Reaching a set transverse strain in Si3Ge3SnC (Cm) by varying the strain along [010] under uniaxial stress

The question is which strain along [010] under uniaxial stress gives Si3Ge3SnC (Cm) a transverse strain of 0.40 %, to within 0.04 %. I answered it with PET-MAD-S 1.6 calculations in UPET. Runs are only available at -1.5, -0.75, +0.75 and +1.5 %.

At −0.75 % the result is 0.22 %. Since a crystal that is stretched in one direction usually shrinks across it and the value so far is too low, −1.5 % is the next setting to try. It gives 0.42 %. That meets the target of 0.40 % within the tolerance, so no further runs are needed.